**Which of the crystals that contain magnesium has the wanted effective electron mass?**

I searched 12 crystals that contain magnesium for one with an effective electron mass of 0.39 mₑ, allowing 0.01 mₑ either way. The effective electron mass of each candidate came from a separate r2SCAN calculation in GPAW 26.7.0.

We already have the minimum direct gap of each candidate from previous calculations. They are:

```
candidate          structure  minimum direct gap (eV)
MgZn3Se2S2              Cmm2                      2.4
Mg2PbTe2Se              Imm2                      1.9
MgS                   P6_3mc                      4.1
MgCd2Se2S               P3m1                      1.4
MgO                 wurtzite                      4.2
CaMgNCl                I-4m2                      2.0
BaCaMgTeO6             F-43m                      3.4
Mg2Bi2O7                C2/m                      1.1
Mg4TeSe3               P-43m                      2.7
Mg3Te2Se                Imm2                      2.9
RbMgF3      cubic perovskite                      8.5
MgZnTeSe                P3m1                      1.0
```

For crystals that contain magnesium, earlier results suggest a trend: the minimum direct gap and the effective electron mass tend to rise together, so those with a larger minimum direct gap mostly have a larger effective electron mass. This guides which one to pick. For the first run I took Mg2Bi2O7, and the result is 0.25 mₑ. That is too low, so the next candidate should have a larger minimum direct gap: BaCaMgTeO6, with a minimum direct gap of 3.4 eV. It gives 0.39 mₑ. That is close enough to 0.39 mₑ, so the search stops with this crystal.